## Searching among crystals of the WC type for a given maximum atomic spin moment

Calculations with PBE in SIESTA 5.4.2 are used to find which of 11 crystals of the WC type has a maximum atomic spin moment of 2.59 μB, within 0.08 μB. They are made for one candidate at a time.

The table below lists the mean nearest-neighbour distance of each candidate, as known from earlier calculations.

| candidate | mean nearest-neighbour distance (Å) |
|---|---|
| CoAg | 2.71 |
| CoCu | 2.50 |
| NiAg | 2.74 |
| CuRh | 2.66 |
| NiPt | 2.64 |
| CoRh | 2.60 |
| FeCo | 2.50 |
| CoPt | 2.65 |
| FeNi | 2.52 |
| NiPd | 2.63 |
| CoPd | 2.64 |

Among crystals of the WC type, a larger mean nearest-neighbour distance has mostly gone together with a smaller maximum atomic spin moment in earlier results, and the search makes use of this.

We begin with NiAg and obtain 0.43 μB. This is too low, so the next candidate should have a smaller mean nearest-neighbour distance: FeNi, with a mean nearest-neighbour distance of 2.52 Å. It gives 2.57 μB. Since the result is within the tolerance, the search has found its crystal.